**The pressure at which MoSi2 (I4/mmm) attains a prescribed Young's modulus**

The target is a Young's modulus of 446.7 GPa for MoSi2 (I4/mmm), with a tolerance of 6.0 GPa. The pressure is varied between runs, each calculated with PET-OMAD-S in UPET. At settings other than 0, 5, 10 and 15 GPa, no runs could be done.

At 0 GPa, the first calculation yields 377.0 GPa. At the outermost setting the first result falls short of the target. The remaining candidates all lie on one side of it, so 10 GPa follows, with the result 434.3 GPa.

The last step went in the right direction but not far enough. The next run is at 15 GPa, further along, and gives 462.1 GPa. Between the adjacent settings 10 GPa and 15 GPa the result passes the target of 446.7 GPa without either value lying within the tolerance. The nearest result is that of 10 GPa, 434.3 GPa. Interpolating linearly, the target would be reached at about 12.2 GPa.